# Locating the pressure at which TiN (rock salt) reached the desired lattice parameter a

For TiN (rock salt), the aim was to find the pressure at which the lattice parameter a came to 4.2099 Å, to within 0.0020 Å. This was done by calculations with PET-MAD-S 1.6, using UPET. Only the settings 0, 1.5, 3, 4.5 and 6 GPa were open to calculation.

The first run, at 0 GPa, gave 4.2414 Å. Because pressure usually shortens the lattice parameters, and the value up to this point was too high, 1.5 GPa was taken as the next setting. It yielded 4.2331 Å.

A straight line through the last two runs reached the target at about 5.7 GPa. The nearest available setting was 6 GPa, which gave 4.2091 Å. With this value inside the tolerance, the search was complete after three runs.